Effect of strain along [1-100] under uniaxial stress on the density of LaCu3Pt2 (P6/mmm)

This section determines, by PET-OMat-S calculations in UPET, the strain along [1-100] under uniaxial stress for which the density of LaCu3Pt2 (P6/mmm) is 11.64 g/cm³, within 0.01 g/cm³. The setting can take only the values -1.6, -0.8, 0, +0.8 and +1.6 %, and no others are available for calculation.

The search begins at 0 %, where the result is 11.61 g/cm³.

At this stage the result was too low. It is known that stretching a crystal usually lowers its density. Accordingly, the search moved to -1.6 %, where the calculated value was 11.67 g/cm³.

Drawing a straight line through the two latest results gives about -0.80 % for the target. The run is made at -0.8 %, the nearest available setting, and yields 11.64 g/cm³.

As this is within the tolerance of the target value, no further runs were made. The search required three runs.

The following table gives all runs in order of execution.

```
strain (%)  density (g/cm³)
0                     11.61
-1.6                  11.67
-0.8                  11.64
```